## Finding a crystal with a given elastic constant C33 among crystals that contain boron

The task: find one of 9 crystals that contain boron whose elastic constant C33 is 494.12 GPa, within 10.00 GPa. We calculate candidates one by one with PET-OMAD-S in UPET 0.3.1.

Here is the mean nearest-neighbour distance of each candidate, as known from earlier calculations.

```
candidate,mean nearest-neighbour distance (Å)
InBPN (P3m1),1.815
GaAg2BS4 (I-4),2.121
AlBN2 (P-4m2),1.693
Hf3BC2 (I4/mmm),2.292
LuNi2B2C (I4/mmm),1.832
Al2BSb2As (P3m1),2.364
Ti3Ta3Si2B (P-62m),2.516
GaInB2N4 (I-4),1.713
HfTiB2 (R-3m),2.293
```

The choice follows a trend from earlier results for crystals that contain boron: a larger mean nearest-neighbour distance mostly comes with a lower elastic constant C33.

Ti3Ta3Si2B goes first. It gives 245.42 GPa. We need a higher value, so we move to a smaller mean nearest-neighbour distance. LuNi2B2C has 1.832 Å and gives 322.88 GPa. Below the target. Next comes AlBN2, with a smaller mean nearest-neighbour distance of 1.693 Å. It gives 496.43 GPa. This crystal fits the target of 494.12 GPa. We end the search here.